For Pb5Se3S2 (Fmmm), we look for the share of Se replaced by Te that brings the volume per atom to 28.9 Å³, within 0.2 Å³. The runs are done with PBEsol in VASP. Runs can only be done at 0, 16.7, 50, 83.3 and 100 %. Nothing in between is available.

We start at 100 % and obtain 30.5 Å³.

With the first run at an extreme setting giving too high a value, there was only one way to go, and 83.3 % was run next, giving 30.0 Å³.

The linear estimate from the last two runs puts the target near 47 %. We run at 50 %, the closest setting, and obtain 28.9 Å³.

This lies within the tolerance, and the search ends.

Each run described in this section is given in the table, ordered by when it was made.

```
share replaced (%),volume per atom (Å³)
100,30.5
83.3,30.0
50,28.9
```